## Finding the biaxial strain in the (0001) plane that gives TiAl (WC type) a chosen density of states near the Fermi level

For TiAl (WC type), the aim is a density of states near the Fermi level of 1.227 states/eV per atom, within 0.007 states/eV per atom. The biaxial strain in the (0001) plane is varied, and each setting is calculated with PBE in VASP 6.6.1. Calculations are available only at -1, 0, +1 and +2 %.

The first setting tried is +2 %. It gives 1.362 states/eV per atom. The opening run, at an outermost setting, returned a value above the target. All remaining candidates lie on one side of it. The search continues with 0 %, which gives 1.283 states/eV per atom. The last two runs define a straight line that meets the target at roughly −1.4 %. The setting −1 % lies closest to this. It gives 1.231 states/eV per atom. The target of 1.227 states/eV per atom is thus met within the tolerance. The search ends after three runs.